The effective hole mass of crystals of four elements: locating a target value

Among 11 crystals of four elements, one is to be found whose effective hole mass equals 2.077 mₑ within a tolerance of 0.080 mₑ. The candidates are calculated one after another, with LDA in GPAW 26.7.0. All structures used here had been relaxed beforehand, with rev-vdW-DF2. The table below lists the minimum direct gap of the candidates, taken from earlier calculations.

| candidate | minimum direct gap (eV) |
|---|---|
| WSiSb2O8 (Pm) | 2.0 |
| Sn4Te2SeS (Pm) | 0.6 |
| GeBiSbTe4 (P2_1/m) | 0.4 |
| Ge5Sn3Se5S3 (Pm) | 0.7 |
| WMoTe3S (Pmc2_1) | 0.8 |
| GaAsP2S6 (P2_1) | 0.9 |
| GePbPBr (Pmn2_1) | 1.0 |
| GeSnPb2S4 (Pm) | 1.0 |
| AlGe2BiS5 (P3m1) | 0.7 |
| BaSn2PbF8 (C2/m) | 3.9 |
| Ge3SnSe2S2 (Pm) | 0.9 |

Earlier results for crystals of four elements show a tendency for a larger minimum direct gap to go with a larger effective hole mass, and this tendency guides the search. The first candidate is Ge5Sn3Se5S3, and its effective hole mass is found to be 0.362 mₑ. This is too low, so a crystal with a larger minimum direct gap is taken next: WSiSb2O8, whose minimum direct gap is 2.0 eV. It gives 1.483 mₑ. Since the result falls short of the target, the next candidate should have a larger minimum direct gap. BaSn2PbF8 is chosen (3.9 eV), and 2.584 mₑ is obtained. On the basis of the results obtained and the rule used to guide the search, the required crystal is expected to have a minimum direct gap between 2.0 eV and 3.9 eV. None of the candidates not yet calculated falls within this interval. The closest value found is that of BaSn2PbF8, 2.584 mₑ, and the search is therefore ended after three runs.